Which pressure puts the density of Pd2PbO3 (Cmmm) at 9.97 g/cm³, within 0.06 g/cm³? Calculations with r2SCAN in VASP settle it. Runs are only available at 0, 4, 8 and 12 GPa.

Starting at 0 GPa: 8.77 g/cm³.

The value is too low, and since pressure raises the density, the next run uses 8 GPa. It gives 9.61 g/cm³.

A linear estimate from the last two runs points to about 11.4 GPa, so I ran the nearest setting, 12 GPa: 9.98 g/cm³.

That meets the target of 9.97 g/cm³ within the tolerance, so no further runs are needed.